We want a crystal with a band gap of 1.156 eV, within 0.080 eV, from a list of 13 crystals that contain cadmium. Method: r2SCAN, program: GPAW 26.7.0, one candidate per run.

Each candidate's formation energy is known from previous calculations and listed below.

```json
[
  {"candidate": "LiCdAs", "structure": "half-Heusler", "formation energy (eV/atom)": -0.59},
  {"candidate": "In2CdS4", "structure": "Aem2", "formation energy (eV/atom)": -0.78},
  {"candidate": "Cd3SeS2", "structure": "Cmc2_1", "formation energy (eV/atom)": -0.80},
  {"candidate": "Mg3Zn2BeCd2S8", "structure": "Cmm2", "formation energy (eV/atom)": -1.21},
  {"candidate": "Cd3Se2S", "structure": "Imm2", "formation energy (eV/atom)": -0.77},
  {"candidate": "Cs2CdPbBr3Cl3", "structure": "Pmmm", "formation energy (eV/atom)": -1.68},
  {"candidate": "Cd3SeS2", "structure": "Imm2", "formation energy (eV/atom)": -0.80},
  {"candidate": "CdCu2SiS4", "structure": "Ama2", "formation energy (eV/atom)": -0.49},
  {"candidate": "Cd3Te2Se", "structure": "C222", "formation energy (eV/atom)": -0.52},
  {"candidate": "SrCdPF", "structure": "P4/nmm", "formation energy (eV/atom)": -2.02},
  {"candidate": "Sc2CdS4", "structure": "spinel", "formation energy (eV/atom)": -1.86},
  {"candidate": "Cd4Hg2SeS5", "structure": "P3m1", "formation energy (eV/atom)": -0.63},
  {"candidate": "MgCdS2", "structure": "R3m", "formation energy (eV/atom)": -1.24}
]
```

Earlier results for crystals that contain cadmium show that those with a higher formation energy mostly have a smaller band gap, which helps pick the next candidate. We started with Cd4Hg2SeS5. Its band gap comes out at 0.390 eV. Below target. Next is Mg3Zn2BeCd2S8, with a lower formation energy (−1.21 eV/atom). Result: 2.940 eV. The last result is above the target, so the search moves to a higher formation energy. Cd3Se2S, with −0.77 eV/atom, gives 1.122 eV. That matches 1.156 eV within the tolerance, so this is our crystal.